Finding the pressure that gave CuAg2Sn (P3m1) a set volume per atom

Aim of this series: the pressure giving CuAg2Sn (P3m1) a volume per atom of 18.0 Å³ within 0.1 Å³, found from runs with PET-OMat-S in UPET 0.3.1. The runs were limited to 0, 2.5, 5 and 10 GPa. No other settings were possible.

Started at 0 GPa. Result: 18.6 Å³. Result too high. Because pressure lowers the volume per atom, the search moved to 5 GPa, which returned 17.5 Å³. Fitting a straight line to the last two runs gave about 2.7 GPa. The closest setting on hand, 2.5 GPa, was run next and gave 18.0 Å³. The result lay within the tolerance, so the search stopped there.